Using PET-OMAD-S in UPET, I look for the pressure at which InCuO2 (R-3m) reaches a density of 6.391 g/cm³, within 0.020 g/cm³. I can run calculations only at the following settings: 0, 3, 6 and 9 GPa.

My first run is at 3 GPa. It gives 6.543 g/cm³. The value so far is too high. Since pressure raises the density, I moved to 0 GPa, which gives 6.396 g/cm³. With 6.396 g/cm³ at 0 GPa, the target of 6.391 g/cm³ is met, using two runs in all.